A maximum zone-centre phonon frequency without LO shift of 213 cm⁻¹, to within 20 cm⁻¹, is sought among 9 crystals of three elements. Each candidate in turn is calculated with SevenNet-l3i5 in SevenNet 0.13.0. The table below gives the known mean atomic mass of each candidate.

| candidate | structure | mean atomic mass (u) |
|---|---|---|
| Si3Sn4C | P3m1 | 71.4 |
| NiCu2Ir | P4mm | 94.5 |
| Y2Si2Se7 | C2/m | 71.5 |
| Ru4SiPb | P-6m2 | 106.6 |
| AlGaO3 | R3c | 28.9 |
| Zr4GeO10 | R-3m | 39.8 |
| SrMg2N2 | P4mm | 32.8 |
| RbB3C5 | Amm2 | 19.8 |
| TiSnN2 | R-3m | 48.6 |

For crystals of three elements, previous results indicate that the mean atomic mass and the maximum zone-centre phonon frequency without LO shift tend to move in opposite directions, a higher mean atomic mass mostly accompanying a lower maximum zone-centre phonon frequency without LO shift. The next candidate is chosen with this in mind.

First, Y2Si2Se7 is calculated, giving a maximum zone-centre phonon frequency without LO shift of 449 cm⁻¹. The value is too high. A crystal with a higher mean atomic mass is taken next, NiCu2Ir (94.5 u), and gives 208 cm⁻¹. The search therefore ends here, after two runs, with this crystal as the answer.